The aim is to find the pressure at which the mean nearest-neighbour distance of SrTiO3 (cubic perovskite) reaches 2.086 Å, to within 0.001 Å. Calculations with PET-MAD-S 1.6+D3(BJ) in UPET 0.3.1 are used for this. No settings other than 0, 2, 4 and 6 GPa are available for calculation.

First run: 2.108 Å at 0 GPa. Because pressure usually brings the atoms closer together, a value that is too high points towards 2 GPa. That setting yields 2.100 Å.

By a linear estimate the target lies at about 5.5 GPa. The nearest setting is 6 GPa, and it returns 2.086 Å. That meets the target of 2.086 Å within the tolerance, and the search stops after three runs.